For NaNO2 (Imm2), the task is to locate the share of Na replaced by Li that gives a lattice parameter a of 3.44 Å, with a tolerance of 0.02 Å. The runs are done with PBEsol in ABINIT. The calculations can only be run at the following settings: 0, 33.3, 66.7 and 100 %.

The search begins at 100 %, where the value is 3.19 Å.

Since the first run, made at the end of the range, gave a value that was too low, every setting that could raise it lies on the same side. We take 33.3 % next and find 3.44 Å.

This is within the tolerance of the target, so the search ends here.